The task is to find which of 14 films that contain aluminium comes to an electron affinity of 3.302 eV, allowing 0.070 eV. The candidates are calculated with PBEsol in GPAW 26.7.0, one at a time. Before these calculations, the crystal structures were relaxed with PBE, which is another method.

The band gap of each candidate is already known from earlier calculations and is listed in the table below.

\begin{tabular}{lrrr}
\hline
candidate & crystal structure & film & band gap (eV) \\
\hline
GaAlSb2(11-20) & P3m1 & 4.4 Å & 1.432 \\
Al5GaAs6(10-10) & P31m & 12.1 Å & 1.289 \\
Sc3Al2InN6(11-20) & – & 9 Å, In at the surface & 0.474 \\
AlInSbN3(100) & – & 10 Å, Sb at the surface & 1.832 \\
AlGaInP3(010) & Imm2 & 6.0 Å & 0.430 \\
AlAuC2N4(010) & C2/m & 7.9 Å & 2.246 \\
GaAl3N4(11-20) & P3m1 & 4.7 Å & 1.757 \\
AlBiO3(11-20) & R3c & 10.8 Å & 2.296 \\
AlGaPN(11-20) & R3m & 7.1 Å & 0.926 \\
ScAlInN3(100) & – & 10 Å, Sc at the surface & 1.426 \\
AlGaIn2P4(11-20) & P3m1 & 6.1 Å & 1.172 \\
AlIn2As3(010) & Cc & 12.8 Å & 0.864 \\
Al2AsP(11-20) & P3m1 & 6.0 Å & 1.058 \\
GaAlP2(100) & P-4m2 & 5.8 Å & 0.468 \\
\hline
\end{tabular}

For films that contain aluminium, previous calculations suggest that a larger band gap usually goes together with a smaller value of the electron affinity. The search made use of this trend.

For the first candidate, GaAl3N4(11-20), the calculated electron affinity is 3.712 eV.

The value is too high. The next choice is therefore AlAuC2N4(010), which has a larger band gap of 2.246 eV, and its result is 3.301 eV.

With this value inside the tolerance, this crystal is the one that was looked for.